## Matching a required maximum zone-centre phonon frequency without LO shift within a set of crystals of space group F-43m

This record covers a search among 11 crystals of space group F-43m for a maximum zone-centre phonon frequency without LO shift of 201.7 cm⁻¹ within 20.0 cm⁻¹. The maximum zone-centre phonon frequency without LO shift of each candidate was calculated individually, using optB88-vdW in SIESTA. The mean atomic mass of each candidate was already known and is listed below.

| candidate | mean atomic mass (u) |
|---|---|
| Li2GaPt | 69.7 |
| MgAgPdSn | 89.3 |
| KSrZrNbO6 | 40.7 |
| MgCuPdSn | 78.2 |
| LiMgPdSn | 64.1 |
| LiMgAuSn | 86.7 |
| Mg4SiPbO8 | 32.9 |
| LiMgAgSn | 64.5 |
| Li2GaPd | 47.5 |
| LiMgPtSn | 86.3 |
| SrLiZrNbO6 | 37.5 |

Earlier results for crystals of space group F-43m showed that those with a higher mean atomic mass mostly had a lower maximum zone-centre phonon frequency without LO shift. This trend was used to choose the next candidate. The initial candidate, LiMgPdSn, yielded a maximum zone-centre phonon frequency without LO shift of 353.9 cm⁻¹. With the result too high, the search moved to a higher mean atomic mass: MgCuPdSn (78.2 u), which gave 250.3 cm⁻¹. By linear estimate, the target corresponded to a mean atomic mass of about 84.8 u. LiMgPtSn was the closest remaining match at 86.3 u and gave 336.0 cm⁻¹. For LiMgPtSn, the value went the wrong way despite the mean atomic mass. Other factors evidently played a part, and the search went on. To bring the value down, a higher mean atomic mass was needed. MgAgPdSn, at 89.3 u, was calculated and returned 213.9 cm⁻¹. The result met the target of 201.7 cm⁻¹ within the tolerance, so this was the crystal being sought.